# Log: screening crystals that contain nitrogen by band gap

Goal: among 11 crystals that contain nitrogen, one with a band gap of 4.45 eV, within 0.20 eV. I run WC in GPAW on the candidates one after the other. Geometries: relaxed earlier with PBE, then kept fixed for these calculations. For each candidate I already have the mean atomic mass:

| candidate | structure | mean atomic mass (u) |
|---|---|---|
| YAlInN3 | Imm2 | 45 |
| GaN | zinc blende | 42 |
| BN | wurtzite | 12 |
| Si3N4 | P31c | 20 |
| WMoN2 | P4/mmm | 77 |
| ZrHfN2 | P4/mmm | 74 |
| Si2GeN4 | P2_1/m | 26 |
| Ga2InB3N6 | P3m1 | 31 |
| YInB2N4 | Cm | 35 |
| Ti3NbN4 | P4/mmm | 37 |
| In4As2PN | Pm | 82 |

Among crystals that contain nitrogen, a higher mean atomic mass has mostly gone with a smaller band gap in earlier results, so I let that guide the choice.

Candidate 1 is YInB2N4. Result: 0.62 eV. The result is below the target, so I picked BN, with a lower mean atomic mass of 12 u. Result: 5.34 eV. By a straight line through the last two points, the target lies at a mean atomic mass of about 16 u. Of the candidates left, Si3N4 is closest with 20 u. It gives 4.54 eV. Close enough to 4.45 eV. This is the one.